### The Fermi velocity of TaAl2Ni (I-4m2) as a function of strain along [001] under uniaxial stress

Calculations with PBE in VASP serve to find the strain along [001] under uniaxial stress that brings the Fermi velocity of TaAl2Ni (I-4m2) to 3.178 ×10⁵ m/s, to within 0.007 ×10⁵ m/s. Calculations are available only at -4.5, -3, -1.5 and 0 %, so the answer must be chosen from these settings.

In the first run, at 0 %, the value obtained is 3.232 ×10⁵ m/s.

The opening run, at the outermost setting, returned a value that is too high. The remaining candidates all lie on one side of it, so -3 % follows, with a result of 3.165 ×10⁵ m/s.

The next run is placed at -1.5 %, between -3 % and 0 %, whose results lie on either side of the target. It gives 3.199 ×10⁵ m/s.

Between the neighbouring settings -3 % and -1.5 % the result crosses 3.178 ×10⁵ m/s, but no available setting lands within the tolerance. The closest is -3 %, at 3.165 ×10⁵ m/s. A linear estimate puts the crossing at about -2.4 %.